# Search for the biaxial strain in the (0001) plane that gives Hg2SeS (P3m1) a target volume per atom

The question is at which biaxial strain in the (0001) plane the volume per atom of Hg2SeS (P3m1) reaches 28.810 Å³, within 0.050 Å³. Calculations with PBE in VASP 6.6.1 answer it. Only the settings -2.25, -1.5, -0.75 and 0 % are available for runs.

At −2.25 %, the first run gives 28.154 Å³. Status: the value is too low. Known relation: stretching a crystal usually gives it more volume. Next setting: −0.75 %. Result: 28.667 Å³. By a straight line through the last two points, the target lies near −0.33 %. 0 % is the nearest setting available. It yields 28.927 Å³. Between −0.75 % and 0 % there is no further setting. Their results enclose the target of 28.810 Å³. Each result is outside the tolerance. The nearest is 0 %. It gives 28.927 Å³. The target would be reached at about −0.34 % on a straight line.

The following table gives every run described so far. The rows follow the order in which the runs were made.

| strain (%) | volume per atom (Å³) |
|---|---|
| −2.25 | 28.154 |
| −0.75 | 28.667 |
| 0 | 28.927 |